# Finding the biaxial strain in the (001) plane that gives Y3BePS4 (P-43m) its target volume per atom

At which biaxial strain in the (001) plane does the volume per atom of Y3BePS4 (P-43m) hit 22.26 Å³, within 0.04 Å³? We find out by running PW91 calculations in Quantum ESPRESSO 7.5. For this study, runs are limited to -4.5, -3, -1.5 and 0 %, with nothing in between.

At -4.5 %, the first result is 21.69 Å³.

So far the result is too low. We know that stretching a crystal usually gives it more volume, so that points to -3 % as the next setting. It gives 21.97 Å³.

From the last two runs, a linear estimate lands at about -1.4 %. The closest setting we can use is -1.5 %. Result: 22.26 Å³.

Good enough: it is inside the tolerance band around 22.26 Å³, so no further runs are needed.